Screening crystals that contain calcium by band gap

This search looks for a crystal among 10 crystals that contain calcium whose band gap comes to 2.9 eV, to within 0.1 eV. Each is calculated in turn with PBE in GPAW.

Mean nearest-neighbour distance of the candidates, from earlier calculations:

```
candidate      structure  mean nearest-neighbour distance (Å)
CaO2              I4/mmm                               1.8242
Ca4Cu2PbBi          R-3m                               3.1608
Ca2LaTaO6           I4/m                               2.1383
Ca3NF3             Pm-3m                               2.4061
CaSc2SnO6            R-3                               2.0856
SrCaNb2O6         P4/mmm                               2.1773
CaPd2Si2          I4/mmm                               2.5934
CaMgS2            P4/mmm                               2.7527
Ca2Ge       antifluorite                               3.1252
CaH2              rutile                               2.2431
```

Among crystals that contain calcium, earlier results link a larger mean nearest-neighbour distance to a smaller band gap in most cases. The search uses this to pick the next candidate.

First candidate: CaPd2Si2. Band gap: 0.0 eV.

This lies below the target. A crystal with a smaller mean nearest-neighbour distance is tried next: CaO2, at 1.8242 Å. The result is 2.9 eV.

The result is close enough to 2.9 eV, so this crystal is the one. Search finished.